Picking a candidate from crystals of space group Fm-3m that contain oxygen by density

The question is which of 12 crystals of space group Fm-3m that contain oxygen has a density of 8.03 g/cm³, within 0.09 g/cm³. We calculate the density one candidate at a time with PBEsol in SIESTA 5.4.2. Here is the known mean atomic mass for every candidate.

```
candidate  mean atomic mass (u)
Ba2ZrHfO6                    64
Ba2ScRuO6                    52
Ca6SiGeO2                    37
LaAl2BiO6                    50
SrGe2PbO6                    54
Ba2ZrTaO6                    64
Ba2CaWO6                     59
SrTi2PbO6                    49
BaSrTi2O6                    42
Sr2FeRuO6                    43
BaSrHf2O6                    68
TiSnPb2O6                    68
```

Within crystals of space group Fm-3m that contain oxygen, the density is mostly higher when the mean atomic mass is higher, based on earlier results. We lean on that here.

For the first candidate, LaAl2BiO6, the density is 7.71 g/cm³.

The result is below target, so a higher mean atomic mass is called for. Ba2ScRuO6 has 52 u and comes out at 6.47 g/cm³.

Against the rule of thumb, Ba2ScRuO6 ends up further from the target. Mean atomic mass is only part of the picture, so the search goes on. Since the value is too low, we try Ba2ZrHfO6, which has a higher mean atomic mass of 64 u. Result: 7.31 g/cm³.

That is too low, so we move to a crystal with a higher mean atomic mass: BaSrHf2O6, at 68 u. It gives 8.00 g/cm³.

So this is the one, and the search ends here.